Target volume per atom of Co2WMoO8 (P2) reached through the strain along [100] under uniaxial stress

For Co2WMoO8 (P2), the strain along [100] under uniaxial stress giving a volume per atom of 10.868 Å³ (within 0.008 Å³) is determined by a series of PBE runs in VASP 6.6.1. Calculations are available for -3.6, -2.4, -1.2 and 0 % only.

Starting at 0 %, a value of 10.972 Å³ is obtained.

So far the value is too high. -2.4 % is tried next, since stretching a crystal usually gives it more volume. It gives 10.869 Å³.

The target of 10.868 Å³ is met within the tolerance, and the search is stopped.